Screening films with (110) faces for a given ionisation energy

This section searches 8 films with (110) faces for an ionisation energy of 4.95 eV, with a tolerance of 0.04 eV. The ionisation energy of each candidate is computed in turn with GPAW 26.7.0 at the RPBE+D3 level. The crystal structures had been relaxed with PBEsol before these calculations.

The following table gives the band gap of every candidate. These values come from earlier calculations.

\begin{tabular}{lrrr}
\hline
candidate & crystal structure & film & band gap (eV) \\
\hline
Rb3I2Br(110) & P4/mmm & 9.1 Å & 3.39 \\
In2SbP(110) & – & 8 Å, Sb at the surface & 0.57 \\
AlSb(110) & zinc blende & 17.4 Å & 0.68 \\
BaTe(110) & rock salt & 19.7 Å & 1.35 \\
InAs(110) & zinc blende & 4.3 Å & 1.61 \\
MgO(110) & rock salt & 7.4 Å & 1.96 \\
InP(110) & – & 8 Å, P at the surface & 1.40 \\
SiO2(110) & I-42d & 7.1 Å & 4.20 \\
\hline
\end{tabular}

Among films with (110) faces, a larger band gap has mostly gone together with a higher ionisation energy in earlier results, and the choice was made accordingly.

The search begins with AlSb(110), which gives 4.76 eV.

Too low a value calls for a larger band gap. The next candidate, BaTe(110) with 1.35 eV, gives 3.85 eV.

For BaTe(110), the result moved away from the target despite the rule of thumb. This indicates that band gap alone is not decisive. Since the value is too low, the next candidate should have a larger band gap. MgO(110) (1.96 eV) is chosen and gives 4.49 eV.

Because the result is too low, Rb3I2Br(110) is calculated next, as its band gap of 3.39 eV is larger. It gives 4.93 eV.

Since the result agrees with 4.95 eV, this crystal is the one that was looked for.